At which biaxial strain in the (0001) plane does the mean nearest-neighbour distance of MoTeSe (P-3m1) reach 2.628 Å, to within 0.002 Å? Calculations with rev-vdW-DF2 in VASP are used to find out. The choice of settings is limited to -2.4, -1.2, 0, +1.2 and +2.4 %, and no further values can be calculated.

Starting at -1.2 %, we obtain 2.603 Å.

So far the result is too low. Given that stretching a crystal usually moves its atoms apart, the setting on the side indicated is 0 %, and it yields 2.611 Å.

A linear estimate from the last two runs puts the target at roughly +2.5 %. We therefore run at +2.4 %, the closest available setting, and obtain 2.628 Å.

That is close enough to the target to count, and the search ends here.